## The lattice parameter c of Co2P (Pnma) as a function of share of P replaced by As: locating a target value

Using PBEsol in VASP 6.6.1, we search for the share of P replaced by As at which the lattice parameter c of Co2P (Pnma) equals 6.83 Å, give or take 0.02 Å. Calculations are available only at 0, 25, 75 and 100 %, so the answer has to be one of these settings.

A first calculation at 25 % yields 6.63 Å. We are below the target, but one result is not enough to fix the direction. A run at 100 % gives 6.95 Å.

From a straight line through the two latest points, the target should lie at roughly 72 %. A run at 75 %, the nearest setting to this, yields 6.82 Å. The result is therefore acceptable and no further runs are needed.

Here, in the order they were made, are all the runs discussed above.

```
share replaced (%)  c (Å)
25                   6.63
100                  6.95
75                   6.82
```